Goal: find the strain along [0001] under uniaxial stress at which ScInN2 (P-3m1) has a density of 6.47 g/cm³ within 0.01 g/cm³, using PBE calculations in Quantum ESPRESSO 7.5. Runs are possible only at -2.4, -1.2, 0, +1.2 and +2.4 %.

At 0 %, the first run gives 6.38 g/cm³. Next is -1.2 %, chosen because stretching a crystal usually lowers its density and the value so far is too low. It gives 6.43 g/cm³.

From the last two results, a straight line suggests roughly -2.2 %. The nearest choice is -2.4 %, which gives 6.48 g/cm³. The target of 6.47 g/cm³ is met within the tolerance, and the search is complete after three runs.